## NiSi (Pnma) and biaxial strain in the (001) plane: a step-by-step search for a wanted in-plane stress

In this example we want to find the biaxial strain in the (001) plane at which the in-plane stress of NiSi (Pnma) comes to 5.1 GPa, within 0.6 GPa. We answer this with calculations using PBE in GPAW. Only -2, -1, +1 and +2 % are available as settings for the runs, and any answer must be chosen from among them.

We begin with a first run at -1 %, which gives -2.8 GPa.

With a value that is too low, we can use what physics tells us to pick the next setting. In this case more stretching needs more tensile stress, which points toward +1 %, and that setting gives 2.7 GPa.

If we draw a straight line through the two most recent results, it meets the target near +1.9 %. We therefore run at +2 %, the closest available setting, and get 5.1 GPa.

This is close enough to 5.1 GPa to count as a match, so no further runs are needed. In total we made three runs.